At which share of Ba replaced by Sr does the maximum zone-centre vibration frequency of BaCl2 (P-62m) come to 219.92 cm⁻¹, within 0.90 cm⁻¹? I settle this with PBEsol calculations in Quantum ESPRESSO. I can run the calculations only at the following settings: 0, 33.3, 66.7 and 100 %.

The first run, at 33.3 %, gives 227.90 cm⁻¹. The value is too high, but I do not yet know the direction. At 0 %, I obtain 220.36 cm⁻¹. That meets the target of 219.92 cm⁻¹ within the tolerance, and the search ends after two runs.